Biaxial strain in the (001) plane needed to reach a target band gap in Sr2HfTiO6 (Amm2)

For Sr2HfTiO6 (Amm2), the question is which biaxial strain in the (001) plane gives a band gap of 4.01 eV, within 0.02 eV. Calculations with HSEsol, run in the unnamed code, are used to answer it. The crystal structures were relaxed beforehand with r2SCAN, a different method from the one used for the values here. Keep in mind that runs exist only for -1.5, 0, +1.5 and +3 %, so the answer must be one of these settings.

A first calculation at 0 % yields 4.22 eV. Too high so far. A second point is needed to see the direction, and the run at +3 % gives 4.01 eV. This meets the target within the tolerance, and the search stops after two runs.